## Which biaxial strain in the (0001) plane gives Os (hcp) the wanted product of resistivity and mean free path

PBEsol calculations in ABINIT 10.8.3 are used to find at which biaxial strain in the (0001) plane the product of resistivity and mean free path of Os (hcp) equals 5.564 ×10⁻¹⁶ Ω m², within 0.020 ×10⁻¹⁶ Ω m². The accessible settings are limited to -1.6, -0.8, 0, +0.8 and +1.6 %, and no intermediate values can be run.

At 0 %, the first run gives 5.489 ×10⁻¹⁶ Ω m². Since the value is too low and a single run gives no direction, a second run follows at +0.8 %, giving 5.576 ×10⁻¹⁶ Ω m². This is within the tolerance of the target, and the search ends. An interpolation between the runs places exactly 5.564 ×10⁻¹⁶ Ω m² at about +0.690 %.